# Looking through crystals that contain sulfur for the right band gap

We had 9 crystals that contain sulfur and wanted one with a band gap of 1.789 eV, give or take 0.070 eV. Each candidate took its own PBEsol calculation in CP2K, one after the other. Before any of this, the crystal structures had been relaxed with r2SCAN. For every candidate the mean atomic mass was on hand from the start, listed in the table below.

```
candidate	structure	mean atomic mass (u)
MgNb2S4	Pnnm	48.3
LuScAl2S6	P2_1/c	46.6
Zn8Se3S5	P3m1	57.5
CaHfSb2S2	P4mm	87.7
NaLiTa2S6	Amm2	58.4
MgZn4S5	I-4m2	44.6
SrHfSb2S2	P4mm	95.6
Nb6PbS16	Amm2	55.5
LaScB2S6	R-3	39.8
```

Earlier work on crystals that contain sulfur had shown that a higher mean atomic mass mostly meant a smaller band gap, so we chose accordingly.

We picked NaLiTa2S6 to start with, and it came out at 1.341 eV. To bring the value up, the next pick had a lower mean atomic mass. It was MgNb2S4, whose mean atomic mass was 48.3 u, and the result was 0.463 eV. Against the rule, MgNb2S4 ended up further from the target, a reminder that mean atomic mass was not everything. We carried on. With the result below the target, we chose LaScB2S6, which had a lower mean atomic mass at 39.8 u, and got 1.811 eV. So this crystal was the one, and the search ended.